# Finding the biaxial strain in the (001) plane that gives TaWMo2P4 (Pmm2) its desired strain normal to the plane

Calculations with PET-OMat-S, performed in UPET 0.3.1, are used to locate the biaxial strain in the (001) plane at which TaWMo2P4 (Pmm2) has a strain normal to the plane of 0.60 %, within 0.10 %. Calculations are available only at the following settings: -1.6, -0.8, +0.8 and +1.6 %.

An initial run is made at +0.8 %, and it gives -0.64 %. It is well established that a crystal that is stretched in a plane usually gets thinner across it. As the current result was too low, the setting -1.6 % was the sensible next choice, and it returned 1.30 %.

On a linear estimate from the last two runs, the target lies near -0.73 %. The nearest setting on offer is -0.8 %, with a result of 0.65 %. The value is acceptably close to 0.60 %, and no further runs are required.